**Search over pressure for a target lattice parameter a in Pt (fcc)**

Goal: find the pressure at which the lattice parameter a of Pt (fcc) reaches 3.882 Å, within 0.003 Å. We run MEAM calculations in LAMMPS. We can run the calculations only at 0, 4, 8 and 16 GPa.

Starting point 0 GPa. Result: 3.917 Å. We know that pressure usually shortens the lattice parameters. With the value too high, the next setting is 4 GPa, and it returns 3.900 Å. The linear estimate from the last two runs points to 8.2 GPa. We run at 8 GPa, the closest setting we have, and get 3.884 Å. This is within the tolerance, so the search stops here.

Here are the runs from this entry, in the order they ran.

\begin{tabular}{lr}
\hline
pressure (GPa) & a (Å) \\
\hline
0 & 3.917 \\
4 & 3.900 \\
8 & 3.884 \\
\hline
\end{tabular}